The aim is to find which of 11 sheets that contain selenium has an electron affinity of 5.39 eV, within 0.06 eV. The electron affinity is calculated for one candidate at a time with rev-vdW-DF2 in VASP 6.6.1.

The band gap of each candidate, known from earlier calculations, is listed in the following table.

| candidate | form | band gap (eV) |
|---|---|---|
| W2Se3S | single layer | 1.63 |
| WMoSe4 | single layer | 1.51 |
| Sb4Te5Se | single layer | 0.59 |
| CrAgP2Se6 | 2 layers | 0.72 |
| AlIn2Se3 | 2 layers | 1.33 |
| MoSe2 | 5 layers | 0.88 |
| Hf2Se3S | single layer | 0.56 |
| GaSe | turned 180°, Se over Ga | 1.37 |
| AlSe | 5 layers | 1.30 |
| Pt2SnSe4S2 | 2 layers | 1.13 |
| PtSeS | 4 layers | 0.18 |

For sheets that contain selenium, a larger band gap has in earlier results usually been accompanied by a smaller electron affinity. The next candidate was selected accordingly.

For the first candidate, CrAgP2Se6, the electron affinity comes out as 4.71 eV. The value falls short of the target. The next candidate therefore has a smaller band gap: PtSeS, at 0.18 eV, which gives 5.47 eV. This result is too high, so a crystal with a larger band gap is taken next: Hf2Se3S, with 0.56 eV. It gives 5.24 eV. The search ended without a result. On the evidence of the computed values and the rule that guided the selection, the sought crystal would have a band gap between 0.18 eV and 0.56 eV, but none of the remaining untried candidates falls within that range. The closest value obtained was that of PtSeS, at 5.47 eV.